At which pressure does the lattice parameter c of Y2SeO2 (I4/mmm) reach 11.86 Å, within 0.01 Å? Calculations with PBEsol in Quantum ESPRESSO answer this. The choice of setting is restricted to 0, 1.5, 3 and 6 GPa.

First run: 0 GPa, with 11.95 Å.

The value so far is too high. Since pressure usually shortens the lattice parameters, the next setting is 3 GPa, which gives 11.79 Å.

A straight line through the last two runs reaches the target at about 1.7 GPa. The nearest available setting, 1.5 GPa, gives 11.87 Å.

The target 11.86 Å is met within the tolerance, which ends the search after three runs.